Which of 12 films with (010) faces that contain oxygen has an ionisation energy of 4.8 eV, within 0.1 eV? I calculate the ionisation energy with PBE in VASP, one candidate at a time. Earlier calculations give the mean nearest-neighbour distance for each candidate, as listed here.

| candidate | crystal structure | film | mean nearest-neighbour distance (Å) |
|---|---|---|---|
| Al2O3(010) | Pnnm | 9.7 Å | 1.72 |
| MgSn2O3(010) | P2_1/m | 4.0 Å | 2.09 |
| Si4SO7(010) | – | 9 Å, S at the surface | 1.63 |
| MgHf2O5(010) | Cmcm | 10.4 Å | 1.98 |
| TiSnO4(010) | Cmmm | 10.1 Å | 1.98 |
| Mg3ZnO4(010) | C2/m | 6.0 Å | 2.01 |
| HfGeN2O(010) | Cc | 9.3 Å | 1.82 |
| ZrO2(010) | P2_1/c | 7.9 Å | 2.03 |
| GeSnO4(010) | P2_12_12 | 10.2 Å | 1.88 |
| HfVO4(010) | Pc | 4.9 Å | 1.88 |
| Ta2O5(010) | Cmmm | 13.1 Å | 1.94 |
| Sr2CuO3(010) | Immm | 8.0 Å | 2.12 |

Earlier results for films with (010) faces that contain oxygen show that those with a larger mean nearest-neighbour distance mostly have a lower ionisation energy. I use this to choose the next candidate. The first candidate is GeSnO4(010), and its ionisation energy comes out as 7.4 eV. Too high. The next candidate should have a larger mean nearest-neighbour distance, so I pick Sr2CuO3(010) (2.12 Å), which gives 3.6 eV. By a straight line through the two latest results, the target should lie at a mean nearest-neighbour distance near 2.04 Å. The remaining crystal closest to this is ZrO2(010) (2.03 Å). Its result is 3.7 eV. This is too low, so I take a crystal with a smaller mean nearest-neighbour distance next: MgHf2O5(010), whose mean nearest-neighbour distance is 1.98 Å. It gives 7.1 eV. I draw a straight line through the last two points and read off a mean nearest-neighbour distance of about 2.01 Å. Among those left, Mg3ZnO4(010) (2.01 Å) is nearest, and I get 4.8 eV. So this crystal is the one I wanted, and I stop here.